We want the pressure at which the elastic constant C33 of GaCuO2 (R-3m) comes to 640.7 GPa, give or take 10.0 GPa. Calculations with PET-OMAD-S in UPET 0.3.1 should tell us. The choice is restricted to the settings we can actually run, which are 0, 5, 10, 15 and 20 GPa.

We start at 0 GPa and get 487.4 GPa. The starting run used an end-of-range setting, and the result undershot. Only one side is left to try, so 10 GPa comes next, with a result of 589.8 GPa.

From the last two runs, a linear estimate lands at about 15.0 GPa. The closest setting we can use is 15 GPa. Result: 636.3 GPa. Good enough: it is inside the tolerance band around 640.7 GPa, so no further runs are needed.